## Screening films that contain cobalt for a target density of states near the Fermi level

Calculations with GPAW 26.7.0 at the PBEsol level were carried out candidate by candidate to find which of 13 films that contain cobalt has a density of states near the Fermi level of 0.686 states/eV per atom within 0.030 states/eV per atom. Earlier calculations provide the mean nearest-neighbour distance for every candidate, as summarized below.

```
candidate	crystal structure	film	mean nearest-neighbour distance (Å)
CoPd(10-10)	NiAs type	9.2 Å	2.506
AlCo(001)	P2_13	4.5 Å	2.339
Al3CoCu(11-20)	P3m1	4.0 Å	2.398
Co3Cu2(001)	–	9 Å, Cu at the surface	2.451
V2MnCo(110)	P4/mmm	6.1 Å	2.393
CoPt(110)	P4/mmm	5.6 Å	2.593
FeCo(110)	CsCl type	4.0 Å	2.346
Al2Co(11-20)	P-3m1	4.1 Å	2.377
CoRh(11-20)	R-3m	5.2 Å	2.454
CoMoSi(110)	half-Heusler	5.8 Å	2.312
TiCoSiGe(100)	Pmn2_1	3.8 Å	2.345
Be2GaCo4Ge(11-20)	R-3m	9.6 Å	2.316
Al3Co(111)	Cu3Au type	8.7 Å	2.560
```

Among films that contain cobalt, a larger mean nearest-neighbour distance has mostly gone with a higher density of states near the Fermi level in earlier results, and the choice of candidates is guided by this. We began with CoRh(11-20), whose density of states near the Fermi level comes out as 1.409 states/eV per atom. The value lies above the target, and the next candidate, CoMoSi(110), has a smaller mean nearest-neighbour distance of 2.312 Å. It yields 0.616 states/eV per atom. A linear estimate from the last two results places the target near a mean nearest-neighbour distance of 2.325 Å. The closest remaining candidate is Be2GaCo4Ge(11-20), with 2.316 Å. It gives 0.668 states/eV per atom. After three runs, Be2GaCo4Ge(11-20) yields 0.668 states/eV per atom, which satisfies the target.